I want the volume per atom of Li3Mg3Ag2 (Amm2) to come to 18.778 Å³, within 0.030 Å³, and I search for the biaxial strain in the (001) plane that achieves this with PET-OMat-S calculations in UPET 0.3.1. I can only run the calculations at -1, 0, +1 and +2 %, so the answer must be picked from these settings.

I start at 0 % and get 18.612 Å³. With the value too low, I look at what we know: stretching a crystal usually gives it more volume. This points me to +2 %, and that run gives 18.980 Å³.

According to a linear estimate from the last two runs, about +0.9 % should hit the target. The nearest available choice is +1 %. It yields 18.777 Å³. This is within the tolerance of the target, so I stop here after three runs.